Calculations with PBEsol in VASP were used to determine the strain along [0001] under uniaxial stress at which HfWN2 (P-6m2) attains a mean nearest-neighbour distance of 2.2008 Å, within 0.0007 Å. Within this study, runs can be made at -1.2, 0, +1.2 and +2.4 % and at no other setting.

At 0 %, the initial calculation yields 2.1911 Å.

At this stage the result was too low. It is known that stretching a crystal usually moves its atoms apart, so +2.4 % was chosen next, giving 2.2006 Å.

Since this result is within the tolerance, no further runs were needed. In total, the search took two runs.